The formation energy of crystals of space group Pmm2 and a search for a chosen value

My aim was to find a crystal among 16 crystals of space group Pmm2 with a formation energy of -3.2852 eV/atom, allowing a deviation of 0.1000 eV/atom. Each candidate was calculated separately with LDA in VASP 6.6.1.

For each candidate, the mean nearest-neighbour distance is known from earlier calculations, as shown in the following table.

| candidate | mean nearest-neighbour distance (Å) |
|---|---|
| ZrTiTa2Si4 | 2.60 |
| Be2Cd2SeS3 | 2.27 |
| WMoN2 | 2.15 |
| Nb3Al2Mo3 | 2.56 |
| In4AsP3 | 2.54 |
| TaNbSiC | 2.33 |
| Cd4Se3S | 2.56 |
| La2Al3Pb | 2.80 |
| NiAg5Sn2 | 2.77 |
| Hf2TiMoO8 | 2.01 |
| AlWN2 | 2.11 |
| Zr3NbO8 | 2.06 |
| Zr2HfTiSi4 | 2.65 |
| Hf3VO8 | 1.98 |
| ZrTiPb2O6 | 2.03 |
| Zr3TiO8 | 2.00 |

My choice was guided by a trend in earlier results for crystals of space group Pmm2: those with a larger mean nearest-neighbour distance mostly also have a higher formation energy.

For La2Al3Pb, the first candidate, I got a formation energy of -0.4659 eV/atom. Because the result was too high, I looked for a smaller mean nearest-neighbour distance and chose Be2Cd2SeS3 at 2.27 Å. I got -0.7823 eV/atom. Since the result was above the target, I moved to a smaller mean nearest-neighbour distance and tried Hf3VO8 (1.98 Å), which gave -3.5661 eV/atom. From a linear estimate based on the last two results, the target should lie near a mean nearest-neighbour distance of 2.01 Å. The closest remaining candidate was Hf2TiMoO8, at 2.01 Å, which gave -3.2955 eV/atom. This crystal matches the target of -3.2852 eV/atom within the tolerance, which ended my search.